In this exercise we look for the biaxial strain in the (11-20) plane at which GeTe (R3m) has a minimum direct gap of 0.394 eV, within 0.010 eV. The calculations are done with PBEsol in VASP 6.6.1. The setting cannot be varied freely here, because results can be obtained at -1.6, -0.8, 0, +0.8 and +1.6 % and at no other values.

At 0 %, the starting point, the result is 0.528 eV.

This is too high, and a single run does not tell us which way to go, so we make a second run at +0.8 %. It gives 0.570 eV.

Drawing a straight line through the last two results, we expect the target near -2.55 %. We therefore run at -1.6 %, the closest setting available, and obtain 0.397 eV.

The result is within the tolerance of the target, so we stop here, having made three runs.